Finding the shear strain between [001] and [110] that gives C (diamond) the minimum direct gap I want

The question is at which shear strain between [001] and [110] the minimum direct gap of C (diamond) reaches 5.795 eV, within 0.040 eV, and r2SCAN calculations in the unnamed code are used to find it. We can run the calculation at 0, +1.12, +2.25 and +3.38 % and at no other setting.

Starting at 0 %, the calculation yields 5.895 eV.

The first run used the setting at the very end of the range, and its result was too high, so the search continued with the settings on the only side left, beginning with +2.25 %. It gave 5.524 eV.

Following a linear estimate based on the last two runs, the target lies near +0.6 %. The nearest available choice, +1.12 %, gives 5.714 eV.

The target of 5.795 eV lies between the results for 0 % and +1.12 %, which are neighbouring settings, but neither result is within the tolerance. The closest is +1.12 % at 5.714 eV, and a straight line between the two results would reach the target at about +0.6 %.